Calculations at the PBE level in the unnamed code are used here to find, one by one, which of 10 crystals that contain silicon has a density of 2.676 g/cm³, within 0.200 g/cm³.

Known values of mean atomic mass for the candidates are collected below.

| candidate | mean atomic mass (u) |
|---|---|
| ZrHfTi2Ir4Si4 (Pm) | 103.9 |
| HfSi2N4 (I-42d) | 41.5 |
| VWSi2 (Pmc2_1) | 72.7 |
| Fe3Ni2Pd4Si3 (P-3m1) | 66.2 |
| ZrFe3Mo3Si6 (Cmm2) | 55.0 |
| TiCo6Si3Pb3 (P3m1) | 85.2 |
| Zr2SiC (Pmmn) | 55.6 |
| ZrHfSiGeO8 (Pm) | 41.5 |
| Si2PbN4 (I-42d) | 45.6 |
| SnSiO4 (P-3m1) | 35.1 |

Among crystals that contain silicon, a higher mean atomic mass has mostly gone with a higher density in earlier results, and the choice here follows this.

For the first candidate, ZrFe3Mo3Si6, the density comes out at 6.330 g/cm³. Since the result is too high, HfSi2N4 is chosen next for its lower mean atomic mass of 41.5 u, and it gives 6.486 g/cm³. Contrary to the rule of thumb, the value for HfSi2N4 lies further off, so mean atomic mass does not settle everything. The search goes on from here. Since the result is above the target, SnSiO4 is chosen next for its lower mean atomic mass of 35.1 u. Its result is 2.613 g/cm³. At 2.613 g/cm³, SnSiO4 lies within the tolerance, so the search ends after three runs.